**The cohesive energy of crystals that contain aluminium and the selection of a candidate**

The question was which of 9 crystals that contain aluminium had a cohesive energy of 3.5 eV/atom, within 0.1 eV/atom. The cohesive energy was calculated with RPA@HF in VASP 6.6.1, one candidate at a time. The atomic positions and cells had been relaxed with r2SCAN before the present calculations were made. For every candidate, the mean atomic mass had been known beforehand. The values are given below.

```
candidate,mean atomic mass (u)
AlP (zinc blende),29.0
AlN (wurtzite),20.5
Li3Al2GaO6 (Cm),20.0
BeAl2SiN4 (I-42m),18.4
AlN (NiAs type),20.5
AlSb (wurtzite),74.4
BeAl2SiP4 (I-42m),26.9
AlAs (wurtzite),51.0
AlP (wurtzite),29.0
```

The selection was guided by earlier results for crystals that contain aluminium, in which the cohesive energy was mostly lower where the mean atomic mass was higher.

For AlP (wurtzite), the first candidate, the cohesive energy was 4.0 eV/atom. The result exceeded the target, and a candidate with a higher mean atomic mass was chosen, AlAs at 51.0 u. This gave 3.5 eV/atom. The crystal examined last was accordingly the one being looked for.